The aim was to find the biaxial strain in its plane that brings the maximum zone-centre phonon frequency without LO shift of In2SeS (single layer) to 256.4 cm⁻¹, within 1.0 cm⁻¹. I calculated it with PBE in GPAW. The answer has to come from runs at -2, -1, 0, +1 and +2 %, as I cannot run at any other setting.

At 0 %, the first run gives 262.9 cm⁻¹. This is above the target. To learn which way to go, I made a second run at −2 % and obtained 276.3 cm⁻¹. Taking the last two runs and joining them by a straight line gives about +1.0 % for the target. Running +1 %, the closest available, gives 256.0 cm⁻¹. With this result the search is finished, after three runs in total.